Among 12 films with (100) faces that contain tungsten, we look for one with a surface energy of 3.28 J/m², within 0.06 J/m². The surface energy is calculated with PET-MAD-S 1.6 using UPET 0.3.1, for one candidate after another. Earlier calculations already give the mean nearest-neighbour distance of each candidate, as listed in the table below.

\begin{tabular}{lrrr}
\hline
candidate & crystal structure & film & mean nearest-neighbour distance (Å) \\
\hline
TaWSi4(100) & C2/m & 4.0 Å & 2.51 \\
Ta2NbW5(100) & I4/mmm & 9.0 Å & 2.70 \\
HfWO4(100) & Pmn2\_1 & 4.5 Å & 1.92 \\
WMoC(100) & I-4m2 & 8.6 Å & 2.07 \\
NbW(100) & Cmmm & 9.6 Å & 2.70 \\
RuWO4(100) & Cmmm & 10.2 Å & 1.91 \\
WMo(100) & C2/m & 4.4 Å & 2.59 \\
IrW(100) & Pmma & 13.3 Å & 2.67 \\
Nb2W2Mo(100) & C2/m & 19.4 Å & 2.67 \\
WMoSi2Ge2(100) & C2/m & 4.0 Å & 2.52 \\
TaWMoSi6(100) & Fmm2 & 9.1 Å & 2.56 \\
TiWO5(100) & Pmn2\_1 & 5.7 Å & 1.77 \\
\hline
\end{tabular}

Since earlier results for films with (100) faces that contain tungsten show that a larger mean nearest-neighbour distance mostly goes with a higher surface energy, we can use the mean nearest-neighbour distance to guide the choice.

1. The first candidate is TaWSi4(100), with a surface energy of 1.94 J/m².
2. As the value falls short of the target, a crystal with a larger mean nearest-neighbour distance is chosen next. This is NbW(100), at 2.70 Å, and the result is 3.31 J/m².

Since the result lies within the tolerance of the target, this is the crystal we were searching for.